At which share of Zn replaced by Mg does the lattice parameter a of Zn6TeSe3S2 (Pm) equal 7.1320 Å, within 0.0300 Å? The question is answered by MACE-MPA-0 calculations in MACE 0.3.16. Runs are restricted to the settings 0, 16.7, 50, 83.3 and 100 %.

At 16.7 %, the first run yields 7.0617 Å. Since the value is too low and its dependence on the setting is not yet known, a further run is made at 83.3 %. It gives 7.3255 Å. The straight line through the two most recent points crosses the target at about 34 %. A run at 50 %, the nearest available setting, gives 7.2119 Å. The target value, 7.1320 Å, falls between the results for 16.7 % and 50 %, which are neighbouring settings. Neither result lies within the tolerance, and the search therefore found no suitable setting. The setting 16.7 % comes closest, with 7.0617 Å, and a linear estimate places the target near 32 %.

The runs described above are listed in the following table in the order in which they were carried out.

```
share replaced (%)   a (Å)
16.7                7.0617
83.3                7.3255
50                  7.2119
```